The share of Mo replaced by Ta at which the lattice parameter b of WMo (Ama2) reaches 7.29 Å, within 0.01 Å, is sought by calculations with PET-OMat-S in UPET. Only the settings 0, 25, 50, 75 and 100 % are available for runs.

A first run is made at 25 % and gives 7.19 Å. The value lies below the target. To establish the direction, a further run is made at 50 %, which gives 7.24 Å. A linear estimate from the last two runs places the target at about 75 %. The run is made at 75 %, the nearest available setting, and gives 7.29 Å. This meets the target: at 75 %, a value of 7.29 Å is obtained.